Searching crystals of space group F-43m for a given Fermi velocity

We look among 10 crystals of space group F-43m for one whose Fermi velocity is 8.75 ×10⁵ m/s, to within 0.30 ×10⁵ m/s. Each candidate is calculated separately with WC in Quantum ESPRESSO 7.5. Here is the volume per atom of each candidate, known from earlier calculations:

| candidate | volume per atom (Å³) |
|---|---|
| Li2InNi | 14.4 |
| Li2InAg | 17.1 |
| KGaHg2 | 24.7 |
| CuAgPdSb | 16.5 |
| CuAgPdBi | 17.5 |
| AlCoNiIr | 12.1 |
| FeCoRuSi | 11.7 |
| AlCoCuIr | 12.3 |
| Li2InPd | 15.8 |
| AlCuAgPd | 14.1 |

Earlier results on crystals of space group F-43m link the two properties. Where the volume per atom is larger, the Fermi velocity is mostly higher as well, and this guides which candidate to try. Starting with FeCoRuSi, we get a Fermi velocity of 3.21 ×10⁵ m/s. Too low, so we go to a larger volume per atom: CuAgPdBi (17.5 Å³), which gives 7.98 ×10⁵ m/s. The result is below the target, so we move to a larger volume per atom. KGaHg2 has 24.7 Å³ and gives 8.70 ×10⁵ m/s. That settles it. This crystal is the one looked for.